**Finding the biaxial strain in the (10-10) plane that gives CdHgS2 (P3m1) a target mean nearest-neighbour distance**

At which biaxial strain in the (10-10) plane does the mean nearest-neighbour distance of CdHgS2 (P3m1) reach 2.5216 Å, within 0.0010 Å? We answer this with PET-OMAD-S calculations in UPET. We can only run the calculation at the following settings: -3.6, -2.4, -1.2 and 0 %.

The first run, at 0 %, gives 2.5304 Å. At this point the value is too high. Recall that stretching a crystal usually moves its atoms apart. Following this, we move to -2.4 %, which gives 2.5137 Å.

A linear estimate from the last two runs puts the target near -1.3 %. We run at -1.2 %, the closest available setting, and get 2.5217 Å. Since this lies within the tolerance, we stop here.